It is to be determined which of 11 crystals that contain indium reaches a Young's modulus of 52 GPa, with a tolerance of 6 GPa. The calculations are run one candidate at a time in UPET, with PET-OMAD-S. Values of volume per atom, known for each candidate from previous calculations, are summarised in the following table.

| candidate | volume per atom (Å³) |
|---|---|
| InB3P4 (P-4m2) | 14.26 |
| In2Pt8Bi (P4/mmm) | 17.17 |
| Cs2InTlCl6 (P4/mmm) | 32.04 |
| InAlN2 (P4/nmm) | 10.64 |
| GaIn5Bi6 (P-4m2) | 28.43 |
| Al3Ga3InSb7 (Cm) | 29.59 |
| In6Sb3AsP2 (Pmm2) | 30.23 |
| Al7In (P4/mmm) | 17.36 |
| Al2Ga2InAs4P (Cm) | 23.24 |
| Al2InSbP2 (I-4m2) | 24.72 |
| GaInSeS (P2_1) | 22.63 |

Among crystals that contain indium, a larger volume per atom has mostly been found together with a lower Young's modulus in earlier results. The choice of the next candidate was guided by this.

1. The first candidate is Cs2InTlCl6, for which 23 GPa is obtained.
2. With the result below the target, Al3Ga3InSb7 is calculated next, as its volume per atom of 29.59 Å³ is smaller. This yields 66 GPa.
3. Following a straight line through the last two results, a volume per atom of about 30.39 Å³ should fit. In6Sb3AsP2, with 30.23 Å³, is the nearest remaining and gives 57 GPa.

The target of 52 GPa is met within the tolerance, so this crystal is the one that was looked for.